### Si3N4 (P6_3/m): the biaxial strain in the (0001) plane for a given electronic permittivity

The task is to find the biaxial strain in the (0001) plane at which Si3N4 (P6_3/m) has an electronic permittivity of 4.334, within 0.006. The calculations use PBEsol in VASP. Runs are possible only at 0, +1.2, +2.4 and +3.6 %.

A first calculation at 0 % yields 4.307. The first run used an end setting. Its result is too low. So the remaining candidates all lie on one side. The run at +2.4 % comes next. It yields 4.378.

Joined by a straight line, the last two runs reach the target at about +0.9 %. So the next run is at +1.2 %, the nearest setting available. It gives 4.337. This is within the tolerance of the target. The search ends with three runs in total.